The aim is to find the biaxial strain in the (0001) plane at which the maximum zone-centre phonon frequency without LO shift of Rh2O3 (R-3c) reaches 617.9 cm⁻¹, within 1.0 cm⁻¹. This is determined with PBEsol calculations in SIESTA. Runs are available at 0, +1, +2 and +3 % and at no intermediate or further settings.

A first run at 0 % results in 627.2 cm⁻¹. The first run used a setting at one end of the available range, and the result was too high. Only settings on one side are therefore left, and +2 % was run next. It gave 608.7 cm⁻¹. Drawing a straight line through the last two points puts the target near +1.0 %. The run at +1 %, the nearest available setting, gives 618.1 cm⁻¹. This is within the tolerance, so the search ends after three runs.

The runs described above are listed in the following table in order of execution.

| strain (%) | max. phonon at Γ, no LO shift (cm⁻¹) |
|---|---|
| 0 | 627.2 |
| 2 | 608.7 |
| 1 | 618.1 |